Target: an effective electron mass of 0.746 mₑ, within 0.030 mₑ. Candidates: 12 crystals that contain arsenic. Each is calculated in turn with PBE+D4 in CP2K. Structures were relaxed with PBE before these calculations. Earlier calculations give the band gap of each candidate:

| candidate | structure | band gap (eV) |
|---|---|---|
| Ga2InAsP2 | Imm2 | 0.4 |
| GaAlAs2 | P3m1 | 0.7 |
| Ag3AuAs4O12 | C2 | 1.1 |
| AlGa5As6 | R3 | 0.4 |
| B4SbAs2P | Pmm2 | 0.7 |
| AgAuAs2O6 | C2/c | 1.7 |
| AgAu3As4O12 | C2 | 1.5 |
| Al4SbAs2P | Pmm2 | 0.8 |
| Al5GaAs6 | Pmm2 | 1.4 |
| Al3As2P | C222 | 1.5 |
| Al5Ga4In3As12 | P1 | 0.5 |
| Al5Sb2As3 | Imm2 | 0.8 |

Trend for crystals that contain arsenic: larger band gap, mostly larger effective electron mass. Used to guide the search. Run 1 is AlGa5As6. Its effective electron mass comes out as 0.028 mₑ. The result is below the target. AgAu3As4O12 has a larger band gap (1.5 eV) and is tried next. It gives 0.727 mₑ. That matches 0.746 mₑ. Search done after two runs.